This experiment determines, with SCAN in VASP 6.6.1, the biaxial strain in the (001) plane at which SiGe4 (Imma) has a minimum direct gap within 0.02 eV of 0.50 eV. The crystal structures had been relaxed beforehand with PBEsol. No setting other than -3, -1.5, 0 and +1.5 % can be used in the runs.

An initial run at −3 % returns 0.56 eV. The first run used an end setting of the range and its result was too high, so only settings on one side remain. The next is 0 %, which gives 0.45 eV.

The last two runs, joined by a straight line, place the target at about −1.4 %. At −1.5 %, the nearest setting available, the result is 0.51 eV. With this result inside the tolerance, the search is concluded.